We searched for the thickness of a film with (10-10) faces that gave TaC (P6_3mc) a mean nearest-neighbour distance of 2.020 Å, within 0.001 Å. The calculations used PBEsol in GPAW. The available settings were 5.9, 8.8, 11.8 and 14.7 Å. No others could be used.

The first run was at 14.7 Å. It gave 2.044 Å.

The first run sat at the edge of the available settings, and its value came out too high. That left one side to search. 11.8 Å came next and gave 2.041 Å.

Still short of the target, but in the right direction. We continued to 8.8 Å, which gave 2.033 Å.

The result improved but did not reach the target. At 5.9 Å, further along, we got 2.021 Å.

The target was 2.020 Å, and this result fell within the tolerance. The search ended.